This brief seeks the pressure that brings the maximum zone-centre phonon frequency without LO shift of WSe2 (P6_3/mmc) to 318 cm⁻¹ within 1 cm⁻¹, using PBE+D3(BJ) in VASP 6.6.1. The choice of setting is confined to 0, 1.5, 3 and 6 GPa.

First run: 305 cm⁻¹ at 0 GPa. The first run used a setting at one end of the available range, and its value was too low. Only settings on one side therefore remain, and the next is 3 GPa, which gives 312 cm⁻¹. A linear estimate from the last two runs puts the target near 5.6 GPa. The closest setting available, 6 GPa, gives 317 cm⁻¹. That meets the target of 318 cm⁻¹ within the tolerance, and the search stops after three runs.